### Finding the pressure at which NaBr2F (P4/mmm) reaches a given density

The task is to determine at which pressure the density of NaBr2F (P4/mmm) comes to 3.85 g/cm³ within 0.01 g/cm³. Each run is an LDA calculation in GPAW 26.7.0. The setting cannot be varied freely here, because results can be obtained at 0, 0.5, 1 and 1.5 GPa and at no other values.

The first run, at 1 GPa, gives 3.97 g/cm³.

So far the value is too high. Since pressure raises the density, the next setting should lie on the side that corrects this, and we therefore try 0 GPa, which gives 3.84 g/cm³. That is close enough to 3.85 g/cm³ to meet the tolerance, and the search is therefore finished.